Goal: which of 11 crystals that contain tantalum has a formation energy of -0.604 eV/atom, within 0.040 eV/atom? Formation energy calculated one candidate at a time, with r2SCAN in VASP. Mean nearest-neighbour distance of the candidates, from earlier calculations:

```
candidate,mean nearest-neighbour distance (Å)
Ta5NbC2N4 (Cm),2.094
TaCo3Ru3W (P4mm),2.587
Ta5AlC6 (P-3m1),2.214
TaNbRuW (F-43m),2.759
TaAlCuAg (F-43m),2.718
HfTaGeO6 (Imm2),2.097
Ta3Ru (P4/mmm),2.784
Ta5B6 (Cmmm),2.094
TiTaGe4 (F222),2.626
HfTiTa4Nb4C10 (P2/m),2.221
HfTaB2 (P4/mmm),2.344
```

Earlier results on crystals that contain tantalum: mean nearest-neighbour distance and formation energy mostly rise together. A larger mean nearest-neighbour distance usually means a higher formation energy. This guides which candidate to try.

Run 1 is HfTaGeO6. Its formation energy comes out at -2.638 eV/atom. This is below the target, so a crystal with a larger mean nearest-neighbour distance is next: Ta3Ru, with 2.784 Å. It gives -0.308 eV/atom. From the last two results, a straight line points to a mean nearest-neighbour distance of about 2.697 Å. Ran TaAlCuAg (2.718 Å): 0.236 eV/atom. Wrong direction with TaAlCuAg, despite its mean nearest-neighbour distance. Keep searching. Over target, so smaller mean nearest-neighbour distance next. Candidate HfTaB2, mean nearest-neighbour distance 2.344 Å. Result: -0.613 eV/atom. This crystal is the one we wanted. Search done after four runs.